The target is an ionisation energy of 5.576 eV for AgBi2S3Cl (P2_1/m), with a tolerance of 0.004 eV. Runs with LAK in VASP are made at different values of the thickness of a film with (010) faces until it is met. The geometries used here come from an earlier relaxation with PBEsol. Calculations are available only at 4, 6, 7.9 and 9.9 Å.

The initial run is made at 7.9 Å and gives 5.386 eV. The target lies above this value. A second run at 4 Å is needed to see which way the value moves. It returns 5.584 eV. With the target between the values at 4 Å and 7.9 Å, the search moves to 6 Å. This run gives 5.575 eV. With this value the target is reached within the tolerance. The search is complete.